Finding the biaxial strain in the (0001) plane that gives Ta4AlC3 (P6_3/mmc) the wanted density

The aim of this search is the biaxial strain in the (0001) plane that brings the density of Ta4AlC3 (P6_3/mmc) to 12.400 g/cm³ within 0.040 g/cm³. All runs use r2SCAN in the unnamed code. I can only run calculations at the following settings: -2.4, -1.2, 0, +1.2 and +2.4 %.

My first calculation was at -2.4 %. The result is 13.184 g/cm³. The value so far was too high. Since stretching a crystal usually lowers its density, I moved to 0 %, on the side this points to, and obtained 12.795 g/cm³. Fitting a line to the last two runs puts the target at about +2.4 %, so I went to +2.4 % as the nearest setting. It gives 12.418 g/cm³. This meets the target within the tolerance, so I concluded the search after three runs.